The aim is to find the pressure at which Re3B (Cmcm) has a volume per atom of 12.391 Å³, to within 0.040 Å³. The runs use PET-MAD-S 1.6 in UPET 0.3.1. Only the settings 0, 5, 10, 15 and 20 GPa are available, so the search is limited to these values.

We start at 15 GPa and get 11.781 Å³. Our value is too low, and pressure lowers the volume per atom. The search therefore moves to 5 GPa, where we get 12.180 Å³. From the last two runs, a linear estimate points to -0.3 GPa. Rounding to the nearest available setting, we run at 0 GPa and obtain 12.405 Å³. The result matches the target within the tolerance, so we stop here.